Finding the biaxial strain in the (001) plane that gives Mn4ZnO8 (C2/m) the wanted volume per atom

The aim is to locate the biaxial strain in the (001) plane for which Mn4ZnO8 (C2/m) has a volume per atom of 11.54 Å³, accurate to 0.02 Å³, and Quantum ESPRESSO calculations at the PBE level serve this purpose. In practice this question can only be addressed at 0, +0.8, +1.6 and +2.4 %, since these are the only settings at which runs are possible.

Starting at 0 %, one obtains 11.35 Å³. The result so far was too low, and since stretching a crystal usually gives it more volume, the next run used +1.6 %, which gave 11.58 Å³. Since the results at 0 % and +1.6 % bracket the target, +0.8 %, lying between them, is tried next and yields 11.47 Å³. No available setting satisfies the target of 11.54 Å³. The results for the adjacent settings +0.8 % and +1.6 % lie on either side of it without coming within the tolerance, and the nearer of them, +1.6 %, gives 11.58 Å³. Interpolating linearly between the two suggests that the target would be reached at about +1.31 %.